The task: find the biaxial strain in the (0001) plane at which Al2AsP (R3m) has a volume per atom of 20.977 Å³, within 0.030 Å³. We use LDA in CP2K 2026.2 for each run. Pick from -1, -0.5, 0, +0.5 and +1 %. Those are the only settings we can run.

The first try is at 0 %, and it gives 21.136 Å³.

With the value too high, we look to what we know: stretching a crystal usually gives it more volume. This points to -0.5 %, which gives 20.983 Å³. The search ends here, after two runs, since this result meets the target within the tolerance.